The aim is to find, among 9 crystals that contain oxygen, one with a volume per atom of 12.32 Å³ within 0.30 Å³. Candidates are calculated one at a time with AM05 in Quantum ESPRESSO.

The table below gives the known mean atomic mass of every candidate.

```
candidate  structure  mean atomic mass (u)
SnO2          P6_222                 50.24
InCuO2      P6_3/mmc                 52.59
MgCd3O4         P3m1                 53.19
SrO        rock salt                 51.81
HfO2        fluorite                 70.16
SiO2          rutile                 20.03
Mg2TiO4       spinel                 22.92
AlGaIn2O6      P-6m2                 42.23
Si2CO6            C2                 18.24
```

Previous calculations on crystals that contain oxygen show a tendency for the volume per atom to be larger when the mean atomic mass is higher, and this informs the selection. Starting with Si2CO6, the result is 10.48 Å³. Since the result is too low, Mg2TiO4 is chosen next for its higher mean atomic mass of 22.92 u. The result is 10.60 Å³. The result falls short of the target, so the search turns to a higher mean atomic mass. With AlGaIn2O6, whose mean atomic mass is 42.23 u, the value is 11.27 Å³. This is too low, so a crystal with a higher mean atomic mass is taken next: SnO2, whose mean atomic mass is 50.24 u. It gives 22.77 Å³. Status: no match. Wanted mean atomic mass: between 42.23 u and 50.24 u, as inferred from the results so far and the search rule. Untried candidates in that range: none. Closest result: AlGaIn2O6, 11.27 Å³.